# Strain along [1-100] under uniaxial stress as a control on the transverse strain of Re (hcp)

We ask at which strain along [1-100] under uniaxial stress the transverse strain of Re (hcp) reaches -0.5 %, within 0.1 %, and answer with PBE calculations in VASP 6.6.1. Runs are available at -1.6, -0.8, +0.8 and +1.6 % and at no other setting, so the answer must be one of these.

We start with -0.8 % and obtain 0.2 %. The value so far is too high. Since a crystal that is stretched in one direction usually shrinks across it, we move to +0.8 %, which gives -0.2 %. A linear estimate from the last two runs points to about +2.00 %. We run at +1.6 %, the closest setting we have, and get -0.5 %. That value lies close enough to the target, -0.5 %, and we stop after three runs.